The task is to find, among 13 crystals of space group R3m, one whose mean nearest-neighbour distance is 2.396 Å within 0.030 Å. Calculations use PET-OMAD-S in UPET, one crystal at a time.

Already available for all candidates is the mean atomic mass:

| candidate | mean atomic mass (u) |
|---|---|
| Al2GaInBN5 | 32 |
| CdSnAs2 | 95 |
| ZnS | 49 |
| Y2ScAlN4 | 38 |
| KNbO3 | 36 |
| Cd3HgSe4 | 107 |
| ZrHfTi2N4 | 53 |
| AlGa2InP4 | 51 |
| ScTiCN | 30 |
| Al2Ga2InSb5 | 92 |
| Ga2In3Sb4As | 105 |
| Si7C3 | 23 |
| SrCaNCl | 44 |

Among crystals of space group R3m, a higher mean atomic mass has mostly gone with a larger mean nearest-neighbour distance in earlier results, and the choice follows this. The first candidate is Al2GaInBN5. Its mean nearest-neighbour distance comes out at 1.823 Å. Below the target. A higher mean atomic mass is tried with Al2Ga2InSb5 (92 u), which gives 2.670 Å. Above the target. A lower mean atomic mass is tried with AlGa2InP4 (51 u), which gives 2.377 Å. This is the crystal that was sought, and the search ends.